At which strain along [010] under uniaxial stress does the minimum direct gap of Mg2GeSe2O2 (Cm) reach 0.450 eV, within 0.010 eV? We answer this with vdW-DF-C09 calculations in SIESTA. These calculations start from structures that had already been relaxed with PBEsol. We can only run the calculations at -4.5, -3, -1.5 and 0 %.

First setting: 0 %. Result: 0.642 eV. The value from the first run, made at the extreme setting, is too high. With only one direction left, we take −1.5 % next. The result is 0.586 eV.

The linear estimate from the last two runs puts the target near −5.1 %. We run at −4.5 %, the closest setting available, and get 0.447 eV. The value lies within the tolerance of the target, so no further runs are needed.

Below is the full list of runs, kept in the order in which they were done.

| strain (%) | minimum direct gap (eV) |
|---|---|
| 0 | 0.642 |
| −1.5 | 0.586 |
| −4.5 | 0.447 |